# Search for a target formation energy among crystals of space group R3m that contain sulfur

Which of 11 crystals of space group R3m that contain sulfur has a formation energy of -1.1563 eV/atom, within 0.0400 eV/atom? To answer this, the formation energy is computed with PET-OMat-S, using UPET 0.3.1, for one candidate at a time.

For all candidates, the mean atomic mass is available in advance, as shown below.

\begin{tabular}{lr}
\hline
candidate & mean atomic mass (u) \\
\hline
InAgS2 & 72 \\
Y4CdAs4S & 80 \\
Mg5Te2S3 & 47 \\
CdPb4Te4S & 148 \\
CdHgSeS & 106 \\
Hg5Te2S3 & 135 \\
Zn5SeS4 & 53 \\
Be3Cd2TeS4 & 51 \\
LiAlS2 & 25 \\
CuBiS2 & 84 \\
Pb5Te2Se2S & 148 \\
\hline
\end{tabular}

Earlier results for crystals of space group R3m that contain sulfur indicate that the mean atomic mass and the formation energy mostly rise together. Candidates with a higher mean atomic mass are therefore expected to have a higher formation energy.

1. The search begins with Zn5SeS4, and the calculation gives -0.7897 eV/atom.
2. This is too high, so the next candidate should have a lower mean atomic mass: LiAlS2, with 25 u. It gives -1.1559 eV/atom.

This is close enough to the target of -1.1563 eV/atom, and the search among the crystals ends here.